The task is to find the strain along [110] under uniaxial stress at which LaAlO3 (cubic perovskite) has a transverse strain of 0.345 %. A result within 0.070 % counts. We use MACE-MPA-0 in MACE 0.3.16. We can only run the calculation at a fixed set of settings. These are -3, -1.5, +1.5 and +3 %.

The first run is at -3 %. It gives 0.745 %.

We are too high at the moment. Recall that a crystal that is stretched in one direction usually shrinks across it. This points us to -1.5 %, which gives 0.362 %. This is within the tolerance, and the search ends. In total we made two runs.